Among 9 crystals of space group P3m1, a crystal is sought whose mean nearest-neighbour distance equals 2.5580 Å, within 0.0200 Å. Each candidate is calculated in turn with CHGNet 0.3.0 in the chgnet package. Listed below is the mean atomic mass of each candidate, known before the search.

| candidate | mean atomic mass (u) |
|---|---|
| AlCoAg | 65 |
| SiC2 | 17 |
| Ta2V2CrN5 | 59 |
| Zn4SeS3 | 55 |
| CsYWMoO8 | 52 |
| CdPbS2 | 96 |
| MgZnSeS | 50 |
| Ga2BAs3 | 63 |
| Al2SbP | 52 |

Among crystals of space group P3m1, a higher mean atomic mass has mostly gone with a larger mean nearest-neighbour distance in earlier results. The choice of candidate follows this.

The first candidate is Al2SbP, with a calculated mean nearest-neighbour distance of 2.4498 Å. This is too low, so a crystal with a higher mean atomic mass comes next: Ta2V2CrN5, whose mean atomic mass is 59 u. It gives 2.1066 Å. With Ta2V2CrN5, the value moves away from the target despite the rule of thumb, so the mean atomic mass cannot be all that counts. The search proceeds. Because the last result is too low, CdPbS2 is chosen next for its higher mean atomic mass, 96 u. It yields 2.6489 Å. A lower mean atomic mass is needed after this high result, and AlCoAg, at 65 u, is calculated next, giving 2.5629 Å. Since its value falls within the tolerance, this crystal is the one sought.